### Worked example: choosing from films that contain tin by ionisation energy

We are given 14 films that contain tin and wish to find one whose ionisation energy lies within 0.1 eV of 6.9 eV. The ionisation energy is computed for a single candidate at a time, with PBEsol in VASP.

The table below gives the mean nearest-neighbour distance of each candidate, taken from earlier calculations.

| candidate | crystal structure | film | mean nearest-neighbour distance (Å) |
|---|---|---|---|
| SnO2(001) | P4_2/mnm | 6.4 Å | 1.9900 |
| Sn2IF3(110) | Cmcm | 8.1 Å | 2.3316 |
| Ba2SnO4(001) | I4/mmm | 13.3 Å | 2.2569 |
| HgSnN2(11-20) | R3m | 7.1 Å | 2.0499 |
| SnSeS(110) | Imma | 10.6 Å | 2.5663 |
| SnPb4Te5(11-20) | R-3m | 4.5 Å | 2.9959 |
| Li2CdGe2Sn(11-20) | R3m | 4.5 Å | 2.6592 |
| Sn2TeS(010) | Cm | 4.3 Å | 2.6988 |
| HfSnS4(100) | P2_1 | 6.2 Å | 2.3904 |
| ZnSnSb2(110) | – | 9 Å, Sb at the surface | 2.6692 |
| MgSnSb2(11-20) | R3m | 4.6 Å | 2.7402 |
| Sn4Pb2Te3Se3(110) | P2/m | 3.8 Å | 2.7616 |
| GeSnO4(001) | P2_1/c | 10.2 Å | 1.8797 |
| CdSnP2(110) | I-42d | 8.3 Å | 2.4944 |

Among films that contain tin, a larger mean nearest-neighbour distance has mostly gone with a lower ionisation energy in earlier results, and this guides which candidate to try. The search opens with SnSeS(110), which gives 5.8 eV. To bring the value up, we move to Sn2IF3(110), whose mean nearest-neighbour distance of 2.3316 Å is smaller. Its result is 5.5 eV. This result for Sn2IF3(110) runs against the rule of thumb, showing that other things besides the mean nearest-neighbour distance matter. The search continues. Since the value is too low, we choose GeSnO4(001), with a smaller mean nearest-neighbour distance of 1.8797 Å, and obtain 7.3 eV. From a linear estimate, a mean nearest-neighbour distance of about 1.9801 Å should hit the target. Of the remaining crystals, SnO2(001) is closest at 1.9900 Å, and its result is 6.9 eV. This crystal is therefore the one we wanted, found after four runs.